The aim was to find which of 8 crystals of space group Cm had a band gap of 2.777 eV, within 0.100 eV. The band gap was calculated for one candidate at a time with optB86b-vdW in VASP 6.6.1. Before these calculations, all structures were relaxed with PBEsol. Known values of mean atomic mass for the candidates are listed below.

```
candidate,mean atomic mass (u)
Mg3Cd4Te6Se,98
Si2Ge2Sn,64
ZnCd2HgSe4,101
AlGaO3,29
Ga2In4As3P3,76
ZrTi3CrN5,36
AlGa3In2P6,54
Al2GaInO6,33
```

For crystals of space group Cm, earlier results indicated that the band gap is mostly smaller where the mean atomic mass is higher. This was used to pick candidates.

1. The search started from ZrTi3CrN5, which gave 0.000 eV.
2. To raise the value, a lower mean atomic mass was needed. AlGaO3, with a mean atomic mass of 29 u, came next and gave 3.343 eV.
3. A straight line through the last two results put the target at a mean atomic mass of about 30 u. Of the crystals left, Al2GaInO6 came nearest (33 u), and it gave 2.796 eV.

This was the crystal that had been looked for, and the search ended after three runs.